Which of 8 crystals that contain lutetium has a formation energy of -1.721 eV/atom, to within 0.060 eV/atom? To answer this, the formation energy is calculated for individual candidates in turn, using PBE+D3(BJ) in VASP.

The candidates and their volume per atom, as obtained in earlier calculations, are listed in the table below.

```json
[
  {"candidate": "LuIn2Bi2As", "structure": "P-6m2", "volume per atom (Å³)": 36.07},
  {"candidate": "LuTe", "structure": "zinc blende", "volume per atom (Å³)": 36.66},
  {"candidate": "Lu2Bi2AsCl", "structure": "P3m1", "volume per atom (Å³)": 27.40},
  {"candidate": "LuAgPF", "structure": "R3m", "volume per atom (Å³)": 16.38},
  {"candidate": "LiLuH2F2", "structure": "R3m", "volume per atom (Å³)": 11.54},
  {"candidate": "LuAsTe2Se2", "structure": "P-6m2", "volume per atom (Å³)": 26.04},
  {"candidate": "LuAgTeSe", "structure": "R3m", "volume per atom (Å³)": 24.78},
  {"candidate": "LuS", "structure": "rock salt", "volume per atom (Å³)": 18.80}
]
```

For crystals that contain lutetium, earlier results indicate that the formation energy is mostly higher where the volume per atom is larger. This trend is used to select the next candidate.

The first candidate is Lu2Bi2AsCl, whose formation energy comes out as -0.646 eV/atom. The result lies above the target, so LiLuH2F2 is taken next because of its smaller volume per atom of 11.54 Å³. It gives -2.000 eV/atom. A straight line through the last two results puts the target at a volume per atom of about 14.81 Å³. Of the remaining candidates, LuAgPF comes nearest (16.38 Å³), and it gives -1.571 eV/atom. Outcome: the target of -1.721 eV/atom was not reached. Taken together with the guiding rule, the results so far place the wanted volume per atom between 11.54 Å³ and 16.38 Å³. No candidate not yet tried has a value in that interval, and the search has accordingly been stopped. The closest value obtained was -1.571 eV/atom, for LuAgPF.